### Searching crystals of space group C2/m that contain sulfur for a chosen formation energy

Here are 10 crystals of space group C2/m that contain sulfur. We want one whose formation energy comes to -0.64 eV/atom, within 0.05 eV/atom. Candidates are calculated one after another with r2SCAN in VASP. For every candidate, the mean atomic mass is already known:

```json
[
  {"candidate": "Au3BiS4", "mean atomic mass (u)": 116.02},
  {"candidate": "Pb2SO5", "mean atomic mass (u)": 65.81},
  {"candidate": "Sn8Se5S3", "mean atomic mass (u)": 90.04},
  {"candidate": "Cd3Se2S", "mean atomic mass (u)": 87.87},
  {"candidate": "BaAg2SnS4", "mean atomic mass (u)": 75.00},
  {"candidate": "Li2ScBiS4", "mean atomic mass (u)": 49.51},
  {"candidate": "Hf5S2N5", "mean atomic mass (u)": 85.55},
  {"candidate": "CdBiS2Br", "mean atomic mass (u)": 93.08},
  {"candidate": "Li2ScSbS4", "mean atomic mass (u)": 38.60},
  {"candidate": "TaSN", "mean atomic mass (u)": 75.67}
]
```

For crystals of space group C2/m that contain sulfur, the mean atomic mass and the formation energy tend to rise together. Earlier results show that a higher mean atomic mass mostly means a higher formation energy. The search follows that hint. The first candidate is Li2ScBiS4. Its formation energy comes out at -1.43 eV/atom. The result falls short. We turn to a crystal with a higher mean atomic mass: Hf5S2N5, at 85.55 u. Its result is -1.87 eV/atom. With Hf5S2N5, the value went the wrong way. The mean atomic mass clearly does not tell the whole story. We continue. To raise the result, Au3BiS4 is chosen for its higher mean atomic mass of 116.02 u. It gives -0.09 eV/atom. The result is too high. The next pick is Sn8Se5S3, with a lower mean atomic mass of 90.04 u. It returns -0.40 eV/atom. That is too high, so the next candidate should have a lower mean atomic mass. The choice is Cd3Se2S, whose mean atomic mass is 87.87 u. It gives -0.66 eV/atom. That makes this crystal the answer. It took five runs to find it.